For Zr2TiPb3O9 (Cmmm), we searched for the pressure at which the density equals 8.411 g/cm³ to within 0.030 g/cm³, using PBEsol as implemented in VASP. Only the settings 0, 3, 6 and 12 GPa are accessible in these calculations.

The first run, at 3 GPa, gives 8.264 g/cm³. At this point the value is too low. It is known that pressure raises the density. Following this, we chose 6 GPa, which gives 8.401 g/cm³. The result falls within the tolerance, which completes the search after two runs.